### Searching among films that contain phosphorus for a target electron affinity

I searched 12 films that contain phosphorus for one with an electron affinity of 3.77 eV, allowing 0.06 eV either way. The electron affinity of each candidate came from a separate revTPSS calculation in VASP. For the crystal structures, a relaxation with another method, PBEsol, was done first.

The table below lists the band gap for each candidate, as known from earlier calculations.

| candidate | crystal structure | film | band gap (eV) |
|---|---|---|---|
| In3AsPN(100) | Imm2 | 4.0 Å | 0.45 |
| Al2AsP(11-20) | R3m | 9.9 Å | 0.85 |
| In3AsP2(11-20) | P3m1 | 8.4 Å | 1.27 |
| AsP(11-20) | R3m | 5.4 Å | 0.27 |
| In2AsP(11-20) | P3m1 | 8.4 Å | 1.47 |
| GaIn4As4P(100) | I-4m2 | 8.4 Å | 1.03 |
| Ga2InAsP2(010) | Imm2 | 8.0 Å | 0.84 |
| GaIn2As2P(010) | Cm | 8.3 Å | 1.25 |
| Cd2PI(11-20) | P3m1 | 4.3 Å | 2.47 |
| Al2InAsP2(11-20) | P3m1 | 8.0 Å | 1.24 |
| Ga5As4P(11-20) | R3m | 4.0 Å | 1.65 |
| Zn3SbP5(001) | – | 14 Å, Sb at the surface | 1.31 |

Among films that contain phosphorus, a larger band gap has mostly gone with a smaller electron affinity in earlier results. I used that to guide the choice.

1. I started with In3AsPN(100), which gives 4.23 eV.
2. That is too high, so the next candidate should have a larger band gap: GaIn4As4P(100), with a band gap of 1.03 eV. It gives 3.91 eV.
3. A linear estimate from the last two runs gives a band gap of roughly 1.28 eV. The nearest crystal still available is In3AsP2(11-20) (1.27 eV), with a result of 3.84 eV.
4. The last two results, joined by a straight line, reach the target at a band gap near 1.51 eV. In2AsP(11-20) is the nearest remaining candidate, at 1.47 eV, and comes out at 3.78 eV.

This crystal is the answer, since its result is within the tolerance of the target.